What strain along [100] under uniaxial stress puts the minimum direct gap of Li4ZrS3O (Cmc2_1) at 2.61 eV? Within 0.01 eV is good enough. We try settings one by one with PBE in CP2K. Runs are possible at -1.6, -0.8, 0, +0.8 and +1.6 %. That's the full list.

The first run is at +0.8 %, and it gives 2.63 eV. We're above the target. Which way to move? One run can't say. So we try +1.6 %, and get 2.61 eV. That is within the tolerance. We stop here.